# Effect of pressure on the lattice parameter a of SiGe (Cm), with a target value in view

Using LDA in VASP, I look for the pressure at which SiGe (Cm) reaches a lattice parameter a of 13.8847 Å, within 0.0100 Å. I can run calculations only at the following settings: 0, 1, 2 and 3 GPa.

At 1 GPa, the result is 13.9645 Å. Result so far: too high. It is known that pressure usually shortens the lattice parameters, which points to 2 GPa. That run gives 13.8917 Å. This result lies within the tolerance of the target, and I stop after two runs.